## Reaching a wanted maximum zone-centre phonon frequency without LO shift in CdCN2 (R-3m) by adjusting the pressure

For CdCN2 (R-3m), we look for the pressure that brings the maximum zone-centre phonon frequency without LO shift to 2196.66 cm⁻¹, allowing a deviation of 8.00 cm⁻¹, and we do so by running PBEsol calculations in VASP 6.6.1. Here the choice is limited: a run can be performed at 0, 5, 10 and 20 GPa, and at no other setting.

The search opens with a run at 0 GPa, which gives 2042.08 cm⁻¹. The first run was made at one end of the range of settings, and its value came out too low. Only settings on one side of it are left to try, so we turn next to 5 GPa, which gives 2086.10 cm⁻¹. If we draw a straight line through the last two results, it meets the target at roughly 17.6 GPa. We therefore run at 20 GPa, the closest setting available, and obtain 2197.13 cm⁻¹. That falls within the tolerance, so no further runs are needed, and the search is complete after three runs.